### Finding the share of Pb replaced by Ba that brings Zr2TiPb3O9 (P3m1) to a chosen electronic permittivity

At which share of Pb replaced by Ba does the electronic permittivity of Zr2TiPb3O9 (P3m1) reach 6.4, within 0.1? Calculations with PBE in VASP answer this. Only the settings 0, 33.3, 66.7 and 100 % are available for calculation.

At 66.7 %, the calculation returns 5.8. The value falls short, but a single point gives no direction. A second run at 100 % yields 5.4. The last step went the wrong way, so we try 33.3 %, on the other side. It gives 6.2. The change moved the result toward the target but not all the way. A run at 0 % gives 6.4. That meets the target of 6.4 within the tolerance, so no further runs are needed.

The table that follows brings the runs together in the order in which we performed them.

| share replaced (%) | electronic relative permittivity |
|---|---|
| 66.7 | 5.8 |
| 100 | 5.4 |
| 33.3 | 6.2 |
| 0 | 6.4 |